Among 10 crystals of space group P3m1, the crystal with an elastic constant C12 of 47 GPa, within 3 GPa, was searched for by calculating candidates individually with PET-MAD-S 1.6 in UPET. For reference, the previously calculated mean nearest-neighbour distance of each candidate is given in the table.

| candidate | mean nearest-neighbour distance (Å) |
|---|---|
| HgGeN2 | 1.940 |
| AlGa2PN2 | 1.998 |
| Y3Al2InN6 | 2.069 |
| Mo3Si5C8 | 1.913 |
| MgZn4Cd3Se8 | 2.501 |
| NbVBC | 1.968 |
| MgHg5Se3S3 | 2.582 |
| Si4GeSn | 2.415 |
| ScAlP2 | 2.422 |
| In4Sb2AsP | 2.675 |

The selection relied on a trend seen in earlier results for crystals of space group P3m1, in which a larger mean nearest-neighbour distance usually accompanies a lower elastic constant C12.

The first candidate, AlGa2PN2, gave an elastic constant C12 of 90 GPa. The result lies above the target. The next candidate, Si4GeSn, has a larger mean nearest-neighbour distance (2.415 Å) and gave 45 GPa. This crystal thus satisfies the target of 47 GPa and concludes the search.